# The density of crystals that contain molybdenum: locating a match

Among 10 crystals that contain molybdenum, which one has a density of 4.532 g/cm³ (within 0.200 g/cm³)? We compute candidates singly with MACE-MPA-0 in MACE 0.3.16.

The mean atomic mass is known beforehand for every candidate, as the table shows.

```
candidate	structure	mean atomic mass (u)
KLaMoO4	I4mm	48.28
MnGa2Mo	P2_1/m	72.58
TaNbMo2	Heusler	116.44
CaMoSnO6	P312	38.97
NiMoSi2	P4/mmm	52.70
MoC	NiAs type	53.98
NbCu6Mo	P4/mmm	71.27
WMo3N4	C2/m	65.96
Co3Mo	P6_3/mmc	68.19
TaWMoP3	P3m1	92.28
```

For crystals that contain molybdenum, earlier results link a higher mean atomic mass mostly to a higher density. We pick candidates with this in mind.

The search begins with MoC and obtains 8.696 g/cm³.

That is too high, so we take a crystal with a lower mean atomic mass: KLaMoO4, with 48.28 u. It gives 5.406 g/cm³.

The result exceeds the target. Next comes CaMoSnO6, whose mean atomic mass is lower at 38.97 u, and it yields 4.650 g/cm³.

That matches the target 4.532 g/cm³ within the tolerance, and the search stops at this crystal after three runs.